To find the pressure at which the density of Sb4Te5Se (Cm) is 6.5 g/cm³, within 0.1 g/cm³, I ran a series of calculations with rev-vdW-DF2 in Quantum ESPRESSO. Bear in mind that the calculations can be set up at 0, 1, 2, 3 and 4 GPa and at no other settings.

The first run, at 3 GPa, gave 6.9 g/cm³. Since the value was too high and pressure raises the density, the sensible next step was 2 GPa. It gave 6.7 g/cm³.

On a straight line through the previous two points the target falls at about 1.0 GPa. Taking the nearest setting, 1 GPa, gave 6.5 g/cm³. Since this lies within the tolerance, the search was complete after three runs.